**The biaxial strain in the (110) plane needed for a given volume per atom of In2AsP (P-4m2)**

To find the biaxial strain in the (110) plane at which In2AsP (P-4m2) has a volume per atom of 26.481 Å³ within 0.030 Å³, runs at several settings are calculated with LDA in VASP 6.6.1. Calculations are available only at -0.8, 0, +0.8 and +1.6 %.

Starting at 0 %, the result is 26.109 Å³. So far the value is too low. It is known that stretching a crystal usually gives it more volume, and this points to +1.6 % as the next setting. The calculation there gives 26.470 Å³. That is close enough to the target of 26.481 Å³, and the search stops here.